Goal: find the pressure at which Zn2GaAgO4 (P2/m) has a minimum direct gap of 1.00 eV, within 0.01 eV. We use LDA calculations in GPAW. Structure relaxation was done with PBEsol prior to the calculations listed here. Values are available at 0, 2, 4 and 6 GPa. Other settings have no entries.

The search begins at 0 GPa, with a result of 0.94 eV. The first run used a setting at one end of the range. Its result was too low. Only settings on one side are left. The next run uses 2 GPa and gives 0.97 eV. By a straight line through the last two points, the target lies at about 4.0 GPa. Nearest setting: 4 GPa. Result: 1.00 eV. This is close enough to 1.00 eV. The search is complete.